Calculations with PET-OMat-S+D3(BJ) in UPET are used to locate the share of Se replaced by S at which the mean nearest-neighbour distance of SrSe (rock salt) reaches 3.0067 Å to within 0.0060 Å. Runs are limited to 0, 25, 50, 75 and 100 %, and no intermediate settings are available.

Starting at 25 %, we obtain 3.0835 Å.

This is too high, and a single run does not show which way to go, so a second run is made at 50 %. It gives 3.0543 Å.

The last two results define a straight line that meets the target at about 91 %. At 100 %, the nearest setting available, the value is 2.9954 Å.

As the target lies between what was found at 50 % and at 100 %, the search continues at 75 %, which gives 3.0250 Å.

The settings 75 % and 100 % are neighbours, and their results bracket the target of 3.0067 Å. Neither result is within the tolerance, so no setting satisfies the search. The best available is 100 %, which gives 2.9954 Å, while a linear estimate places the target at about 90 %.